This search covers 16 crystals of three elements. The target mean nearest-neighbour distance is 2.066 Å, within 0.040 Å. Candidates are calculated one after the other with LDA in VASP 6.6.1. The candidates, with their known mean atomic mass:

| candidate | structure | mean atomic mass (u) |
|---|---|---|
| FeCoNi | Imm2 | 57.82 |
| GaCuO2 | R-3m | 41.32 |
| MgCdTe2 | P-4m2 | 97.98 |
| MgCN2 | R-3m | 16.08 |
| Li2InAg | F-43m | 59.14 |
| ZnSnO2 | P-4m2 | 54.02 |
| Ga4P3N | Amm2 | 48.23 |
| Ga2SbP | R3m | 73.05 |
| RuBiO3 | cubic perovskite | 71.61 |
| Sn2TeSe | P4/mmm | 111.00 |
| SnAs2O7 | P2_1/c | 38.05 |
| Re2TeSe3 | P3m1 | 122.82 |
| ZnGeN2 | Pna2_1 | 41.51 |
| Fe3NiO | Pm-3m | 48.45 |
| ZrTiO4 | R-3m | 33.85 |
| GaSb2As3 | I-4m2 | 89.67 |

Guide for the search: in earlier results for crystals of three elements, the mean nearest-neighbour distance is mostly larger where the mean atomic mass is higher.

Start with Fe3NiO. The run gives 2.000 Å.

Below the target. Next candidate: ZnSnO2, with a higher mean atomic mass of 54.02 u. Result: 2.079 Å.

It meets the target of 2.066 Å within the tolerance. The search stops after two runs.